### A crystal with a target effective hole mass among crystals of space group Pm

I looked for a crystal among 12 crystals of space group Pm with an effective hole mass of 0.228 mₑ within 0.030 mₑ, calculating one candidate at a time with PBE+D3(BJ) in GPAW.

Previous calculations provide the minimum direct gap for all candidates, as follows:

| candidate | minimum direct gap (eV) |
|---|---|
| PtSnSeS3 | 0.84 |
| ZrHfSeS3 | 0.77 |
| Bi2SeS2 | 0.46 |
| Al4Te2SeS | 0.99 |
| GaInS2 | 1.02 |
| Al2Ga6Te3Se3S2 | 0.80 |
| TaReS4 | 1.37 |
| LuNbP2I2 | 1.16 |
| Zr4SeS7 | 0.70 |
| Mo4Te5S3 | 0.92 |
| W3MoSe4S4 | 1.19 |
| Ga8Te3Se3S2 | 0.53 |

Earlier results for crystals of space group Pm show that those with a larger minimum direct gap mostly have a larger effective hole mass. I used this to choose the candidates.

For TaReS4, the first candidate, the result is 0.739 mₑ. The value is too high, so a smaller minimum direct gap is needed. LuNbP2I2, at 1.16 eV, gives 0.942 mₑ. Contrary to expectation from minimum direct gap, the result for LuNbP2I2 lies further from the target. The search continues with another candidate. Since the value is too high, the next choice is PtSnSeS3, whose minimum direct gap is smaller at 0.84 eV. The result is 0.381 mₑ. The linear estimate from the last two results is a minimum direct gap of about 0.75 eV. The closest remaining candidate is ZrHfSeS3, at 0.77 eV, giving 0.601 mₑ. Against the rule of thumb, ZrHfSeS3 moved the value away from the target. The minimum direct gap evidently does not decide alone. I continued from there. Since the value is too high, the next choice is Zr4SeS7, whose minimum direct gap is smaller at 0.70 eV. The result is 0.336 mₑ. The result is above the target, so I took Ga8Te3Se3S2, with a smaller minimum direct gap of 0.53 eV. It gives 0.220 mₑ. This is the crystal in question. The search is finished after six runs.